Using PBEsol in VASP, we look for the biaxial strain in the (001) plane at which the density of Si3GeO8 (Cmmm) comes to 4.902 g/cm³, with a tolerance of 0.010 g/cm³. The calculations are possible at -1.6, -0.8, 0, +0.8 and +1.6 % and at no other setting.

The search starts at 0 %, where the result is 4.785 g/cm³. The current value is too low, and stretching a crystal usually lowers its density. The next setting is therefore −0.8 %. It returns 4.841 g/cm³. A linear estimate from the last two points puts the target at about −1.67 %. The closest setting available is −1.6 %, and it yields 4.897 g/cm³. This lies within the tolerance of the target, so the search ends after three runs.